## Selection of a crystal from crystals that contain titanium by its band gap

Among 11 crystals that contain titanium, a crystal with a band gap of 1.668 eV, within 0.100 eV, is sought. Calculations with HSE06 in VASP are carried out for one candidate after another. The geometries were taken from an earlier relaxation with PBEsol. Below, the mean atomic mass, already known for every candidate, is listed.

| candidate | mean atomic mass (u) |
|---|---|
| NaLiLa2Ti4O12 (P1) | 35 |
| TiPtSi (half-Heusler) | 90 |
| CsTiTlH6 (P3m1) | 43 |
| HfTiPb2O6 (P2_1/c) | 74 |
| Hf3TiN4 (P4/mmm) | 80 |
| Ti2Ag5F13 (C2/m) | 44 |
| HfTiSiGeO8 (I-4m2) | 38 |
| TiSeS (I2_12_12_1) | 53 |
| SrSc2TiO6 (Imm2) | 32 |
| Zr2TiPb3O9 (P3m1) | 66 |
| HfTiO4 (I4_1/amd) | 48 |

In the earlier results for crystals that contain titanium, the band gap was mostly smaller for crystals whose mean atomic mass is higher. This trend guided the order in which candidates were examined. For the first candidate, HfTiO4, a value of 5.301 eV is found. A crystal with a higher mean atomic mass is required, as the last value is too high. TiPtSi, whose mean atomic mass is 90 u, yields 1.716 eV. The target 1.668 eV is thereby met, so this crystal was taken as the one looked for.